I want to find the strain along [010] under uniaxial stress at which ZrHfO4 (Pc) has a mean nearest-neighbour distance of 2.065 Å, to within 0.001 Å. The runs use AM05 in VASP. For reference, the settings that can be run are -2, -1, 0, +1 and +2 %. Values in between cannot be computed directly.

Starting at 0 %, the calculation gives 2.059 Å. So far the result is too low. It is known that stretching a crystal usually moves its atoms apart. That points to +2 % as the next setting, and it gives 2.071 Å. From the last two runs, a linear estimate gives +1.0 %. The closest setting available is +1 %, and it gives 2.065 Å. The target of 2.065 Å is now met within the tolerance, so the search ends after three runs.